## Searching over strain along [0001] under uniaxial stress for a target volume per atom in AlGaIn2O6 (R3)

Our question: at what strain along [0001] under uniaxial stress does the volume per atom of AlGaIn2O6 (R3) reach 10.972 Å³, within 0.010 Å³? We answer it with MACE-MPA-0+D3(BJ) calculations in MACE 0.3.16. Keep in mind that we cannot pick any setting we like. Runs exist for 0, +1, +2 and +3 % and nothing else.

Run one, at +1 %, gives 10.845 Å³. Physics tells us that stretching a crystal usually gives it more volume. The value is too low, so we step to +3 %. The result is 10.974 Å³. That is within the tolerance, so the search ends.